**Screening crystals that contain oxygen by bulk modulus**

Which of 15 crystals that contain oxygen has a bulk modulus of 169 GPa, within 7 GPa? Candidates are calculated one at a time, using rigid-ion Morse in LAMMPS.

The table lists the volume per atom for each candidate. The values come from earlier calculations.

```
candidate,volume per atom (Å³)
Zn4SiGe3O12 (R3),9.283
Li2TiCoO4 (P1),9.183
MgZn5O6 (P3m1),11.699
MgZn4O5 (R3m),11.743
Mg4SiGeO8 (P3m1),11.096
Mg3Co5O8 (P3m1),12.012
SrGeO3 (cubic perovskite),11.218
Mg3ZnSiGeO8 (P3m1),11.012
Mg3ZnO4 (P3m1),11.953
Mg5Zn2O7 (C2/m),9.391
Zr3GeO8 (R-3m),10.541
Si3SnO8 (Pmmm),9.219
SrZnSi2O6 (C2/c),11.713
MgTiO3 (R3c),10.286
Ti2GeSnO8 (P3),23.419
```

Earlier results cover crystals that contain oxygen. In these, the bulk modulus is mostly lower where the volume per atom is larger. The search uses this as a guide. The first candidate is Mg3Co5O8. Its bulk modulus comes out at 117 GPa. The result is too low. Next is Mg5Zn2O7, with a smaller volume per atom (9.391 Å³). It gives 174 GPa. This is the crystal sought. The search ends.